Among 9 crystals of two elements, I looked for one with a band gap of 1.5 eV (within 0.2 eV), calculating candidates one by one with r2SCANh in VASP. Below, the candidates are listed with their mean atomic mass, known in advance.

| candidate | structure | mean atomic mass (u) |
|---|---|---|
| KBr | CsCl type | 59.50 |
| PtS2 | CdI2 type | 86.40 |
| RbBr | zinc blende | 82.69 |
| GaSb | zinc blende | 95.74 |
| NaH | rock salt | 12.00 |
| BAs | zinc blende | 42.87 |
| PtSe2 | CdI2 type | 117.67 |
| Na2S | antifluorite | 26.01 |
| MnO | rock salt | 35.47 |

For crystals of two elements, previous results indicate that the mean atomic mass and the band gap tend to move in opposite directions: where the mean atomic mass is higher, the band gap is mostly smaller. This informs the order of candidates.

1. The first candidate is NaH, with a calculated band gap of 5.1 eV.
2. That is too high, so the next candidate should have a higher mean atomic mass: PtS2, at 86.40 u. It gave 1.4 eV.

This crystal is accordingly the one that was being looked for, and no further candidates need to be examined.